Which of 16 crystals of space group P6_3mc has a mean nearest-neighbour distance of 3.223 Å, within 0.030 Å? The mean nearest-neighbour distance is calculated for one candidate at a time with PBE+D3(BJ) in GPAW 26.7.0. The mean atomic mass of each candidate is already known and is listed below.

| candidate | mean atomic mass (u) |
|---|---|
| SnO2 | 50.2 |
| LiGaGe | 49.8 |
| TaSe2 | 113.0 |
| GaS | 50.9 |
| GaInBiF | 103.1 |
| TaBiC2 | 103.5 |
| ScGaBAs3 | 58.4 |
| NbSbC2 | 59.7 |
| Zn2SeS | 60.4 |
| GaInBiI | 130.1 |
| Ta3SeI7 | 137.3 |
| PbI2 | 153.7 |
| GeSeS | 61.2 |
| NbS2 | 52.3 |
| HgPbTeSe | 153.6 |
| HfSeS | 96.5 |

Among crystals of space group P6_3mc, a higher mean atomic mass has mostly gone together with a larger mean nearest-neighbour distance in earlier results. The search uses this as a guide.

We start with TaSe2. Its mean nearest-neighbour distance comes out as 2.593 Å. The value is too low, so the search turns to a higher mean atomic mass: PbI2, at 153.7 u, gives 3.238 Å. This crystal is the one that was looked for, so the search ends here.